# Determination of the pressure yielding a specified mean nearest-neighbour distance for InAuCl4 (C2/m)

For InAuCl4 (C2/m), the pressure that brings the mean nearest-neighbour distance to 2.556 Å within 0.001 Å was sought through calculations with PBE+D3(BJ) in GPAW 26.7.0. The settings available for the runs are limited to 0, 0.5, 1 and 2 GPa.

A first run was made at 2 GPa and gave 2.550 Å. The result up to this point was too low. This, together with the fact that pressure usually brings the atoms closer together, led to 0.5 GPa being calculated next, and 2.561 Å was obtained. A linear estimate from the last two runs places the target near 1.18 GPa. The run was made at 1 GPa, the closest setting available, and gave 2.557 Å. With this, the target was reached to within the tolerance after three runs in total.

In the following table, each run is listed in the order of its execution.

```
pressure (GPa)  mean nearest-neighbour distance (Å)
2                                             2.550
0.5                                           2.561
1                                             2.557
```